### Locating a crystal with a specified band gap among crystals that contain zinc

Target: a band gap of 1.45 eV, within 0.10 eV, among 9 crystals that contain zinc. Candidates are calculated sequentially with r2SCAN in the unnamed code. Each candidate's mean nearest-neighbour distance has already been calculated. The values are summarised in the table below.

| candidate | structure | mean nearest-neighbour distance (Å) |
|---|---|---|
| ZnCuO2 | P-4m2 | 1.96 |
| MgZn2Hg2Te5 | I-4m2 | 2.73 |
| Zr6ZnSb2 | P-62m | 2.87 |
| ZnCdSnO4 | Pmc2_1 | 2.06 |
| MgZnC2N4 | P2/m | 1.46 |
| Zn4SiGeSn2O12 | R3 | 1.90 |
| ZnAu3 | Cmmm | 2.82 |
| MgZn2Ge3O6 | P3m1 | 1.97 |
| ZnSnF6 | R-3 | 1.98 |

In earlier results for crystals that contain zinc, crystals whose mean nearest-neighbour distance is larger mostly have a band gap that is smaller. This trend steers the search.

1. For the first candidate, Zr6ZnSb2, the result is 0.00 eV.
2. The last result is short of the target, so the search moves to MgZn2Hg2Te5, which has a smaller mean nearest-neighbour distance (2.73 Å). It returns 0.73 eV.
3. Too low. The next choice is ZnCdSnO4, whose mean nearest-neighbour distance of 2.06 Å is smaller, and it yields 1.43 eV.

That matches the target within the tolerance, and the search stops.